# Solution: choosing one of the crystals that contain aluminium by its volume per atom

I search 13 crystals that contain aluminium for a volume per atom of 36.4 Å³, allowing 0.4 Å³. One candidate at a time, I compute the volume per atom with PET-OMat-S+D3(BJ) in UPET. The table lists the mean atomic mass, which I already have for all candidates.

```
candidate       structure  mean atomic mass (u)
LaAlTe3             I-4m2                 109.7
Cs2NaAlCl6          Fm-3m                  52.8
AlB3As4              Imm2                  44.9
ZnAl2Se4              I-4                  62.2
Al3Ga3AsP5           P3m1                  43.3
AlGaInSb3            P3m1                  96.1
AlInSeS              P3m1                  63.2
Al5Ga3Te2Se3S3       P3m1                  58.3
Al2TeSe             P-6m2                  65.1
AlInAs2             P-4m2                  72.9
Al4GaP5              Imm2                  33.3
Al2InSb3            I-4m2                  89.0
Al4B3P7                Cm                  25.5
```

I choose using a trend from earlier results for crystals that contain aluminium: where the mean atomic mass is higher, the volume per atom is mostly larger as well.

1. I start with AlB3As4, whose volume per atom comes out as 19.9 Å³.
2. To bring the value up I need a higher mean atomic mass, so I calculate AlGaInSb3 (96.1 u) and find 30.9 Å³.
3. Too low. I move to a higher mean atomic mass and choose LaAlTe3 (109.7 u), which gives 36.3 Å³.

That matches the target of 36.4 Å³ within the tolerance, so I stop here.